For AlGaCO (P3m1), where does the change in volume per atom hit -11.0 %, to within 0.4 %, as we vary the pressure? We find out with PET-OMat-S in UPET. What we have to work with is a fixed set of settings, namely 5, 10, 15 and 20 GPa.

Our opening run at 10 GPa yields -6.4 %. We're too high, and we need a second point to see the trend, so we run at 15 GPa. The result is -9.0 %. Following a straight line through the last two results lands us near 18.8 GPa. Running at the closest setting, 20 GPa, we get -11.2 %. That is within the tolerance of the target, so the search stops here.